### Finding a target density within crystals of two elements

Using MS2 in VASP 6.6.1, we calculate the density of 9 crystals of two elements one by one until a value of 5.500 g/cm³, within 0.300 g/cm³, is found.

The table below lists the known mean atomic mass of every candidate.

```
candidate    structure  mean atomic mass (u)
SrTe         rock salt                   108
W3Mo2             Fmmm                   149
KAu          CsCl type                   118
InN        zinc blende                    64
MgTe          wurtzite                    76
YSi2            P6/mmm                    48
Ag3Au           P4/mmm                   130
Ge5Pb3              Pm                   123
AgRu         CsCl type                   104
```

Earlier results for crystals of two elements show that those with a higher mean atomic mass mostly have a higher density. This tendency guides the choice among the candidates. For Ge5Pb3, the first candidate, the density comes out as 7.302 g/cm³. Because this is too high, the search moves to SrTe, a crystal with a lower mean atomic mass of 108 u. Its result is 4.760 g/cm³. The last two results define a straight line that reaches the target at a mean atomic mass of about 112 u. The nearest candidate still available is KAu, with 118 u, and its result is 6.478 g/cm³. The search ends here without a match for the target of 5.500 g/cm³. The results obtained so far, read alongside the guiding rule, indicate that the wanted crystal should have a mean atomic mass between 108 u and 118 u. No candidate that remains untried has a mean atomic mass in this interval. Of the crystals computed, SrTe came closest, with a value of 4.760 g/cm³.